Which of the 9 crystals that contain boron has a band gap of 3.132 eV, to within 0.100 eV? The band gap is calculated for one candidate at a time with PBEsol in SIESTA 5.4.2. Before these calculations, all structures had been relaxed with PBE.

The candidates, with their known values of mean atomic mass, are as follows.

```
candidate,structure,mean atomic mass (u)
Al2InBN4,Pm,29.45
Al3B2As3P2,R3m,38.93
Al3In2B3N8,Pm,28.44
LuTiB2O6,R-3,34.05
MnCoB2,Pmn2_1,33.87
AlGaBN3,P3m1,24.92
FeB,Pnma,33.33
In2B2AsN3,Cm,46.03
NbBO4,I4_1/amd,27.95
```

Among crystals that contain boron, a higher mean atomic mass has mostly gone with a smaller band gap in earlier results. The search uses this to decide which candidate to try.

The first candidate is MnCoB2, with a calculated band gap of 0.000 eV.

As the value falls short of the target, a crystal with a lower mean atomic mass is chosen next. This is NbBO4, at 27.95 u, and the result is 2.511 eV.

A linear estimate from the last two results suggests a mean atomic mass of roughly 26.49 u. The nearest remaining candidate is AlGaBN3, at 24.92 u, which yields 3.103 eV.

As this falls within the tolerance, the search ends with this crystal after three runs.